## The biaxial strain in its plane that gives Ge2Bi3SbTe8 (single layer) a chosen film height

Runs with PBEsol in VASP search for the biaxial strain in its plane that brings the film height of Ge2Bi3SbTe8 (single layer) to 11.25 Å, within 0.03 Å. Runs are possible only at -3, -1.5, 0, +1.5 and +3 %.

Run one: 0 %, giving 10.91 Å.
The value falls short of the target. To find the direction, a second run is made at -3 %. Result: 11.24 Å.
Close enough to 11.25 Å. The search stops after two runs.